The aim was a lattice parameter c of 5.905 Å for AuCl3 (P2_1/c), within 0.030 Å, by adjusting the pressure. All runs were MACE-MPA-0+D3(BJ) calculations in MACE. I should mention that I'm limited to 0, 2, 4 and 8 GPa, and runs at any other setting aren't possible.

I started at 0 GPa, which gave 6.515 Å.

So far the value had come out too high. As pressure usually shortens the lattice parameters, the sensible next step was 2 GPa, and that run gave 5.972 Å.

That step went the right way but not far enough, so I went further, to 8 GPa, which gave 5.726 Å.

A linear estimate from the last two points puts the target at roughly 3.6 GPa, so the next run was at 4 GPa, the closest available setting, giving 5.815 Å.

None of the available settings gets within the tolerance. The target of 5.905 Å sits between the results for 2 GPa and 4 GPa, adjacent settings, and the better of them is 2 GPa with 5.972 Å. A linear interpolation suggests the target would be reached at about 2.9 GPa.